The target is a density of 4.616 g/cm³ for Al3In3As5P (Cm), to within 0.005 g/cm³. Runs with PET-MAD-S 1.6 in UPET 0.3.1 at different values of the strain along [001] under uniaxial stress are used to locate it. The available settings for this search are -4.5, -3, -1.5 and 0 %, so the answer has to be taken from these alone.

Starting at 0 %, we obtain 4.584 g/cm³. Because stretching a crystal usually lowers its density, a result that is too low tells us which side of the range to try next. We therefore choose -3 % and obtain 4.651 g/cm³. Drawing a straight line through the two most recent points gives roughly -1.4 % for the target. The closest setting we can use is -1.5 %, and it yields 4.616 g/cm³. Since this matches the target of 4.616 g/cm³ within the tolerance, no further runs are needed.